## The Debye temperature across crystals that contain sulfur: finding a match

In this exercise we look among 10 crystals that contain sulfur for one with a Debye temperature of 177.2 K, within 6.0 K. The Debye temperature is calculated for one candidate at a time with PET-OMAD-S+D3(BJ) in UPET. To guide the choice, the table below lists the mean atomic mass of each candidate, which is already known.

\begin{tabular}{lr}
\hline
candidate & mean atomic mass (u) \\
\hline
MgCdHgS3 (P3m1) & 72.25 \\
BaAg2S2 (P-3m1) & 83.44 \\
MgZnSi2S6 (P1) & 33.82 \\
Mg2Cd2TeS3 (R3m) & 62.15 \\
Cd3TeSeS (Pmm2) & 95.98 \\
Cd6SeS5 (P-4m2) & 76.14 \\
Zn6Te2Se3S (C2) & 76.37 \\
BiPS4 (I-4) & 61.37 \\
MgZn5S6 (Pmm2) & 45.30 \\
NaTaSeS (P-6m2) & 78.74 \\
\hline
\end{tabular}

We can guide the search with a trend seen in earlier results for crystals that contain sulfur: where the mean atomic mass is higher, the Debye temperature is mostly lower. We start with NaTaSeS, whose Debye temperature comes out as 338.5 K. Because the value is above the target, we look for a higher mean atomic mass and take Cd3TeSeS (95.98 u). Its result is 173.4 K. The search among the crystals is complete, since this one meets the target of 177.2 K.